The question is which of 9 crystals that contain indium has a band gap of 1.81 eV, within 0.07 eV. The band gap is calculated for one candidate at a time, with PBE in FLEUR. All structures had already been relaxed with PBEsol. This is a different method from the one used for the values.

For every candidate, the mean atomic mass is known beforehand. The following table gives it.

| candidate | mean atomic mass (u) |
|---|---|
| AlIn2Cu3O6 (C2/m) | 45.3 |
| In2Co3Cu3Ag3Pd (P3m1) | 85.6 |
| TbZn2In (Heusler) | 101.1 |
| ScIn3O6 (R3) | 48.5 |
| Y3InN4 (I4/mmm) | 54.7 |
| GaInN2 (R-3m) | 53.1 |
| Al2InN3 (I-4m2) | 35.1 |
| GaIn3Sb2As2 (Pmm2) | 100.9 |
| LiInPt2 (P4/mmm) | 128.0 |

Earlier results for crystals that contain indium help here. In them, mean atomic mass and band gap mostly move in opposite directions. The choice of candidate follows from this.

1. The search begins with LiInPt2, which gives 0.00 eV.
2. The value is too low. We therefore choose a crystal with a lower mean atomic mass. That crystal is GaInN2, with 53.1 u. It gives 0.60 eV.
3. The result is too low. The search moves to a lower mean atomic mass. The next candidate is Al2InN3, at 35.1 u. It yields 1.78 eV.

The result lies within the tolerance. So this is the crystal sought.